Finding the biaxial strain in the (110) plane that gives GaCuS2 (I-42d) the wanted minimum direct gap

Here we search for the biaxial strain in the (110) plane that gives GaCuS2 (I-42d) a minimum direct gap of 0.838 eV, within 0.009 eV. Each run is a calculation with PBEsol in VASP 6.6.1. Only the settings -3.6, -2.4, -1.2 and 0 % can be used for the runs, so we have to pick from this list.

Our first run is at −1.2 %. It gives 0.910 eV. The result is too high, but a single run does not show which way to move. A second run at −3.6 % gives 1.017 eV. Following a straight line through the last two runs, the target should be at about +0.4 %. So we try 0 %, the nearest available setting, and get 0.842 eV. This result is within the tolerance, and we are done after three runs.